The substitution energy of lead-doped crystals and the choice of a crystal

A substitution energy of 6.830 eV, within 0.300 eV, is sought among 11 lead-doped crystals, calculating the candidates one by one with r2SCAN in VASP. The table below lists the change in volume per atom of every candidate, taken from earlier calculations.

\begin{tabular}{lrrr}
\hline
candidate & crystal structure & defect & change in volume (\%) \\
\hline
ZrHfN2 & P-6m2 & Pb-doped, cell of 36 atoms & 2.471 \\
Ta2Al5Ag & P4/mmm & Pb-doped, cell of 32 atoms & 1.098 \\
CdSnAs2 & I-42d & Pb-doped, cell of 32 atoms & 0.698 \\
Hf2Ta2NbC5 & R3m & Pb-doped, cell of 30 atoms & 2.786 \\
MgCu4Sn & F-43m & Pb-doped, cell of 24 atoms & 0.896 \\
Al5As3P2 & R3m & Pb-doped, cell of 30 atoms & 2.688 \\
ScAlInN3 & P3m1 & Pb-doped, cell of 36 atoms & 1.232 \\
Sc2GaInO6 & R3 & Pb-doped, cell of 40 atoms & 3.290 \\
Sc2Si2O7 & C2/m & Pb-doped, cell of 33 atoms & 2.460 \\
NbAlWC & P6\_3mc & Pb-doped, cell of 32 atoms & 1.851 \\
In & bcc & Pb-doped, cell of 32 atoms & 0.795 \\
\hline
\end{tabular}

For lead-doped crystals, earlier results show that a larger change in volume per atom mostly goes with a higher substitution energy, and this guides the choice.

Starting with Pb-doped In, the result is 0.110 eV. Since the result is too low, Pb-doped Hf2Ta2NbC5 is taken next, with its larger change in volume per atom of 2.786 %. It gives 7.733 eV. A straight line through the last two results puts the target at a change in volume per atom of about 2.550 %. Of the crystals left, Pb-doped ZrHfN2 comes nearest, at 2.471 %, and gives 6.907 eV. The result meets the target of 6.830 eV within the tolerance, so this is the crystal sought.